**Crystals that contain silicon with a desired mean nearest-neighbour distance**

Among 11 crystals that contain silicon, we seek one with a mean nearest-neighbour distance of 2.3242 Å ± 0.0300 Å, computing candidates in turn with r2SCAN using VASP 6.6.1. For guidance, the mean atomic mass of each candidate is listed:

```
candidate     structure  mean atomic mass (u)
ZrHfSiN3           P3m1                 56.64
SiGe2Sn3N6         C2/m                 51.13
TiSiO4               Cc                 23.32
TiNiSi4          P4/mmm                 36.48
TaW2MoSi8          P2/m                 72.44
CoNi2Ru2Si10        R3m                 43.95
KAlSiO4            P6_3                 22.59
Si3N4              P31c                 20.04
SnGeSiC             R3m                 57.86
Ni4SiGe3             Pm                 60.09
Si3Ge4Sn             Cm                 61.69
```

Earlier results show that crystals that contain silicon with a higher mean atomic mass mostly have a larger mean nearest-neighbour distance. The selection follows this trend.

First, SiGe2Sn3N6 is calculated: 1.9933 Å.

The value is too low. TaW2MoSi8, with a higher mean atomic mass (72.44 u), gives 2.6165 Å.

From a straight line through the last two points, the target lies at a mean atomic mass near 62.44 u. We calculate Si3Ge4Sn (61.69 u) and obtain 2.4265 Å.

The linear estimate is a mean atomic mass of about 55.90 u. ZrHfSiN3, whose mean atomic mass is 56.64 u, comes nearest and gives 2.0781 Å.

A straight line through the last two results puts the target at a mean atomic mass of about 60.21 u. Of the remaining candidates, Ni4SiGe3 (60.09 u) comes nearest and gives 2.3098 Å.

The search stops here: this is the crystal sought.